At what pressure does the density of Sn (diamond) come to 5.832 g/cm³, within a tolerance of 0.040 g/cm³? This is settled by calculations at the GFN1-xTB level in tblite. Calculations are, however, available only at 0, 2, 4 and 6 GPa, so the answer must be drawn from these settings alone.

At 0 GPa, the calculation yields 5.725 g/cm³.

2 GPa is the setting taken next. The reasoning is straightforward: the value is at present too low, and pressure raises the density. At 2 GPa the calculation gives 5.911 g/cm³. No setting meets the requirement. The target of 5.832 g/cm³ lies between the results for 0 GPa and 2 GPa, which are neighbouring settings, but neither result is within the tolerance. The closer of the two is 2 GPa, with 5.911 g/cm³. Linear interpolation between them reaches the target at about 1.2 GPa.